### Search among crystals of space group C2/m for a target Young's modulus

I looked among 12 crystals of space group C2/m for a Young's modulus of 88.58 GPa, within 2.00 GPa. The Young's modulus was calculated for one candidate after another, with PET-MAD-S 1.6+D3(BJ) in UPET.

Earlier calculations give the formation energy of all candidates, as listed below.

```
candidate,formation energy (eV/atom)
Hf3TiSe8,-1.48
Sb2Te2Se,-0.18
Rb4PdPtC4,-0.11
BaSrCa4F12,-4.26
Li2LaBiS4,-1.57
Li2ScBiS4,-1.53
Hf3Se2S4,-1.78
Bi6Te3Se4S2,-0.37
GeSeS,-0.27
LiBiCl4,-1.49
AsPTe3,0.08
Bi2Sb4Te3Se6,-0.26
```

For crystals of space group C2/m, earlier results indicate that a higher formation energy mostly goes with a smaller value of Young's modulus, and I chose the candidates with this in mind.

1. My first calculation was for Li2LaBiS4. The result is 58.91 GPa.
2. Too low, so I looked for a lower formation energy and took BaSrCa4F12 (−4.26 eV/atom). The result is 87.73 GPa.

This crystal is the one I was looking for.